Density of Zr5HfN6 (C2/m) as a function of biaxial strain in the (010) plane

Calculations with PBEsol, performed in VASP 6.6.1, are used to determine the biaxial strain in the (010) plane at which Zr5HfN6 (C2/m) attains a density of 8.401 g/cm³, within 0.010 g/cm³. Results may be obtained at -0.75, 0, +0.75 and +1.5 %, but not at intermediate or other settings.

Starting at 0 %, the calculation gives 8.479 g/cm³.

At this stage the result was too high. It is known that stretching a crystal usually lowers its density. Accordingly, the search moved to +0.75 %, where the calculated value was 8.396 g/cm³. This satisfies the tolerance. In total the search comprised two runs.